# Which pressure gives Sc3InO6 (Pm) the lattice parameter c I want

I wanted the pressure at which Sc3InO6 (Pm) has a lattice parameter c of 6.4561 Å, to within 0.0070 Å. To find it, I ran PBE in GPAW. The only settings available for runs are 0, 2, 4 and 8 GPa.

At 0 GPa the result is 6.4932 Å. The result so far is too high. Since pressure usually shortens the lattice parameters, I moved to 2 GPa, which gives 6.4538 Å. This lies within the tolerance, which ends the search after two runs.